Sought is the biaxial strain in the (001) plane at which SiO2 (rutile) has a density of 4.11 g/cm³ (within 0.01 g/cm³). Calculations with PBEsol in the unnamed code are used for this. Runs can be performed at the following settings only: -2, -1, 0, +1 and +2 %.

The first run is made at 0 %, and 4.23 g/cm³ is obtained.

It is known that stretching a crystal usually lowers its density. With the current value too high, the search was therefore moved to +2 %, which gave 4.11 g/cm³. This result is accepted, as it falls within the tolerance of the target. The search required two runs.